Search among 8 crystals that contain zirconium for a band gap of 2.403 eV, within 0.100 eV. Each candidate is calculated separately with LDA, using CP2K. The crystal structures had been relaxed with PBEsol beforehand.

Known in advance for every candidate: the mean atomic mass.

```
candidate  structure  mean atomic mass (u)
ZrFe2Si2      I4/mmm                 51.82
ZrSiC2          P3m1                 35.83
ZrTiPb2O6       Amm2                 64.95
Zr3C2N        P6_322                 51.95
ZrCo2Si2      I4/mmm                 53.05
La2ZrTiO7     Cmc2_1                 48.08
ZrInAgTe3     P2_1/m                116.12
Mg2ZrTiO6       I4mm                 28.37
```

In earlier results for crystals that contain zirconium, the mean atomic mass and the band gap mostly move in opposite directions: a higher mean atomic mass, a smaller band gap. This trend guides the search among the candidates. The first candidate is Zr3C2N. Its band gap comes out at 0.000 eV. Too low, so a lower mean atomic mass is chosen: Mg2ZrTiO6, at 28.37 u. Result: 2.785 eV. A straight line through the last two results puts the target at a mean atomic mass of about 31.60 u. Of the remaining candidates, ZrSiC2 comes nearest (35.83 u). It gives 0.665 eV. The search ends without a match. From the results so far and the rule that guided the search, the wanted crystal should have a mean atomic mass between 28.37 u and 35.83 u, but none of the untried candidates falls in that interval. The closest result was that of Mg2ZrTiO6, at 2.785 eV.